Using VASP and revTPSS, the density is calculated for candidates from a set of 14 crystals that contain zinc, one at a time, until a value within 0.30 g/cm³ of 9.52 g/cm³ is found. The mean atomic mass of each candidate is already known and is listed below.

| candidate | structure | mean atomic mass (u) |
|---|---|---|
| ZnAu | CsCl type | 131.2 |
| Zn2PBr | P-6m2 | 60.4 |
| Zn3Ni3Au2 | P-4m2 | 95.8 |
| ZnCdTe2 | P-4m2 | 108.2 |
| Sr2ZnTeO6 | Fm-3m | 46.4 |
| K4ZnP2 | R-3m | 40.5 |
| SrZnCuGe2 | I-4m2 | 72.4 |
| ZnO | rock salt | 40.7 |
| MgZnSe2 | P3m1 | 61.9 |
| ZnPb | WC type | 136.3 |
| ZnNi | CsCl type | 62.0 |
| ZnAgSb | half-Heusler | 98.3 |
| ZnCu | CsCl type | 64.5 |
| ZnAg | CsCl type | 86.6 |

For crystals that contain zinc, earlier results indicate that mean atomic mass and density mostly rise together: a higher mean atomic mass goes with a higher density. This relation is used to select candidates.

Run 1, Sr2ZnTeO6: 6.06 g/cm³.

Below target. Selecting a higher mean atomic mass: SrZnCuGe2, mean atomic mass 72.4 u, result 6.57 g/cm³.

The value is too low. Zn3Ni3Au2, with its higher mean atomic mass of 95.8 u, is calculated next and yields 12.42 g/cm³.

Linear estimate: target at mean atomic mass ≈ 84.2 u. Nearest remaining candidate: ZnAg, mean atomic mass 86.6 u. Result: 9.72 g/cm³.

The result agrees with the target of 9.52 g/cm³ within the tolerance. This crystal is therefore the one sought, found after four runs.